Dependence of the isotopically pure lattice thermal conductivity at 300 K of CaF2 (fluorite) on biaxial strain in the (001) plane

Aim: to find the biaxial strain in the (001) plane at which the isotopically pure lattice thermal conductivity at 300 K of CaF2 (fluorite) reaches 8.53 W/(m K), within 0.08 W/(m K). Method: PET-OMat-S calculations in UPET. Calculations can be carried out at the following settings only: -1.5, -1, -0.5 and 0 %.

Run 1, at 0 %, gives 6.86 W/(m K). Since the result at the extreme setting was already too low, the search continues on the one remaining side with -0.5 %, which gives 7.38 W/(m K). The last two runs, joined by a straight line, place the target at about -1.61 %. At -1.5 %, the nearest setting available, the result is 8.54 W/(m K). This is within the tolerance, and the search ends.

The runs described above are listed below in the order in which they were carried out.

```
strain (%),"lattice thermal conductivity at 300 K, single isotopes (W/(m K))"
0,6.86
-0.5,7.38
-1.5,8.54
```